Among 8 crystals of space group P-4m2, the aim is one with an effective electron mass of 0.143 mₑ, give or take 0.020 mₑ. The effective electron mass is calculated with GLLB-SC in GPAW for one candidate after another. These values rest on structures that had already been relaxed with a different method, PBE. As a starting point, here is the band gap of each candidate from earlier calculations.

```
candidate    band gap (eV)
ZrHfS4                 1.9
MgZnO2                 4.2
Zr2HfGeO8              2.5
GeSiC2                 2.6
Al2Ga4Sb3P3            0.7
Si3GeO8                8.2
ZrHfSe4                1.0
ZrHfO4                 7.4
```

Earlier results for crystals of space group P-4m2 show that those with a larger band gap mostly have a larger effective electron mass as well, which helps guide the choice.

Starting with ZrHfO4, the calculation gives 1.139 mₑ. Above the target, then. Next in line is Al2Ga4Sb3P3, chosen for its smaller band gap of 0.7 eV, and it gives 0.091 mₑ. The last two points suggest, along a straight line, a band gap near 1.0 eV. Among those left, ZrHfSe4 is closest at 1.0 eV, and its result is 0.488 mₑ. After three runs, the search ends without a match. Judging by the results so far and the rule that steered the search, the crystal being sought should have a band gap between 0.7 eV and 1.0 eV, yet none of the untried candidates falls in that range. The nearest result came from Al2Ga4Sb3P3, at 0.091 mₑ.